Screening crystals that contain copper by minimum direct gap

There are 9 crystals that contain copper to choose from. We want one whose minimum direct gap is 1.09 eV, to within 0.07 eV. The minimum direct gap is calculated for each candidate in turn, with VASP at the HSE06 level. Structure relaxation was done separately, with r2SCAN. For all candidates, the mean atomic mass is known in advance:

```
candidate  structure  mean atomic mass (u)
GaTlCu2S4      I-42m                 66.18
CuAgC4N6        Amm2                 25.29
CuSbS2          Pnma                 62.36
Ga2CuPS2       I-4m2                 49.68
InCuSe2        I-42d                 84.08
CuAgSb2O4     Pmn2_1                 59.87
CuAgS           Cmcm                 67.83
InCu2BS4         I-4                 47.62
Cu2ZnSnS4      I-42m                 54.93
```

In earlier results for crystals that contain copper, candidates whose mean atomic mass is higher mostly have a minimum direct gap that is smaller. We rely on this when choosing.

1. The first candidate is Cu2ZnSnS4. Its minimum direct gap comes out as 1.20 eV.
2. Too high. We move to a higher mean atomic mass and try CuAgSb2O4 (59.87 u). The result is 1.32 eV.
3. With CuAgSb2O4, the value moved away from the target. This shows that the mean atomic mass is only a rough guide. Since the value is too high, we look for a higher mean atomic mass. CuSbS2 has 62.36 u. It gives 1.61 eV.
4. The result for CuSbS2 moved away from the target, against the rule of thumb. So the mean atomic mass is not all that matters. Since the value is too high, we look for a higher mean atomic mass. CuAgS has 67.83 u. It gives 1.10 eV.

This crystal meets the target of 1.09 eV within the tolerance. We stop here, after four runs.